This section finds the biaxial strain in the (100) plane at which the in-plane stress of MgZn7O8 (Cm) comes to -2.71 GPa, within 0.30 GPa, using calculations with PBEsol in VASP. Calculations are available only at -1.6, -0.8, +0.8 and +1.6 %.

Starting at +1.6 %, the result is 2.72 GPa.

So far the value is too high. It is known that more stretching needs more tensile stress, and this points to +0.8 % as the next setting. The calculation there gives 1.36 GPa.

On a straight line through the last two runs, the target falls at roughly -1.59 %. The next run is therefore at -1.6 %, which gives -2.73 GPa.

The result is within the tolerance, and with that the search is complete after three runs.

Each of the runs described so far appears in the table below, in the order in which it was carried out.

```
strain (%)  in-plane stress (GPa)
1.6                          2.72
0.8                          1.36
-1.6                        -2.73
```